We want to find the biaxial strain in the (001) plane at which Si2GeC (I-42d) has a volume per atom of 14.8 Å³, within 0.1 Å³. To find it, we use calculations with LDA, carried out in CP2K. Calculations are available only at the following settings: -1, 0, +1 and +2 %.

We start at 0 % and obtain 14.4 Å³. The value so far is too low. Since stretching a crystal usually gives it more volume, the next setting should lie on the side this indicates, so we try +2 %. It gives 14.8 Å³. The search therefore ends after two runs, since the result is within the tolerance.